## Searching among crystals of space group C2 for a wanted band gap

Which of 8 crystals of space group C2 has a band gap of 2.9 eV, within 0.1 eV? We calculate the band gap one candidate at a time with G0W0@r2SCAN in VASP. These calculations start from structures that had already been relaxed with HSE06.

The mean atomic mass of each candidate is already known and listed below:

```
candidate	mean atomic mass (u)
Hf3Si3N8	52.3
Zr2HfTiS4O4	50.1
Al2Ag2TeSe3	79.3
Zr2HfTiS2O6	47.4
In2Ag2TeSe3	101.2
TaNb3Ga4O16	41.4
Ga2Ag2TeSe3	90.0
Mg3BeGe4P8	38.8
```

We choose candidates with one rule in mind: in earlier results for crystals of space group C2, those with a higher mean atomic mass mostly had a smaller band gap.

Candidate one: Al2Ag2TeSe3. Result: 2.4 eV. The result is below the target, which points to a crystal with a lower mean atomic mass. For Hf3Si3N8, with a mean atomic mass of 52.3 u, the value obtained is 2.9 eV. This is the crystal we were looking for, so the search ends here.